Aim: find among 9 films that contain oxygen one whose electron affinity is 4.689 eV, within 0.080 eV. Candidates are run one by one with r2SCAN in GPAW.

The band gap of each candidate is known from earlier calculations:

| candidate | crystal structure | film | band gap (eV) |
|---|---|---|---|
| YNbO4(010) | Imm2 | 9.9 Å | 3.887 |
| SrWO4(001) | I4_1/a | 11.8 Å | 4.764 |
| ZnCdO2(11-20) | R3m | 6.9 Å | 1.150 |
| HfSiO4(100) | P-42_1m | 6.7 Å | 4.040 |
| Bi2SeO2(101) | I4/mmm | 7.4 Å | 2.202 |
| SiGeO4(001) | P-42_1m | 5.6 Å | 3.712 |
| LuOF(0001) | R-3m | 18.6 Å | 5.104 |
| MgZn2O3(010) | Imm2 | 19.4 Å | 2.044 |
| TiGeO4(010) | Cmmm | 9.6 Å | 1.153 |

Earlier results for films that contain oxygen show that those with a larger band gap mostly have a smaller electron affinity, which guides the choice here.

1. We begin with YNbO4(010). Its electron affinity is calculated as 3.067 eV.
2. Below target, hence a candidate with a smaller band gap: Bi2SeO2(101), with 2.202 eV, giving 2.779 eV.
3. The result for Bi2SeO2(101) moved away from the target, against the rule of thumb, so band gap is not all that counts. The search goes on. As the result is below the target, the next candidate should have a smaller band gap. ZnCdO2(11-20), at 1.150 eV, comes out at 4.649 eV.

This crystal meets the target of 4.689 eV, so no further candidates need checking.